# CdTe (zinc blende): share of Te replaced by Se for a specified lattice parameter a

Task: find the share of Te replaced by Se at which the lattice parameter a of CdTe (zinc blende) reaches 6.1731 Å, within 0.0200 Å. Calculations with PET-OMAD-S in UPET 0.3.1 answer this. The available settings are limited to 0, 25, 50, 75 and 100 %. No other values can be run.

The first run, at 100 %, gives 6.0838 Å. The opening run at the end of the available range fell short of the target. With one side excluded, 75 % is tried next. It gives 6.1870 Å. This is close enough to 6.1731 Å. The search is complete. Between the runs, interpolation gives about 78.4 % for exactly 6.1731 Å.